The task is to find the biaxial strain in the (001) plane that brings the volume per atom of Si3Ge (P-4m2) to 19.951 Å³, within 0.060 Å³, with PET-OMat-S calculations in UPET 0.3.1. No settings other than -4.5, -3, -1.5 and 0 % were accessible to the calculations.

The initial run at 0 % yields 21.127 Å³. It is known that stretching a crystal usually gives it more volume. As the current value is too high, the next run uses -3 % and gives 20.322 Å³. Drawn through the last two runs, a straight line meets the target at about -4.4 %. The next run is at -4.5 %, the nearest setting, and gives 19.925 Å³. This falls within the tolerance, which concludes the search.